### Finding the pressure that gives Ni3Cu3Sn2 (R-3m) a chosen mean nearest-neighbour distance

PBEsol calculations in SIESTA 5.4.2 are used to find the pressure at which the mean nearest-neighbour distance of Ni3Cu3Sn2 (R-3m) equals 2.5213 Å to within 0.0040 Å. Runs are available at 0, 5, 10 and 20 GPa and at no other settings.

We begin at 0 GPa and obtain 2.5620 Å.

The value obtained so far is too high. Since pressure usually brings the atoms closer together, the next run uses 5 GPa, which gives 2.5392 Å.

Fitting a straight line through the last two runs, we expect the target near 8.9 GPa. The closest setting available is 10 GPa, and there the result is 2.5208 Å.

The result is close enough to the target of 2.5213 Å, and no further runs are needed.

For reference, the runs are listed below in the order in which they were made.

| pressure (GPa) | mean nearest-neighbour distance (Å) |
|---|---|
| 0 | 2.5620 |
| 5 | 2.5392 |
| 10 | 2.5208 |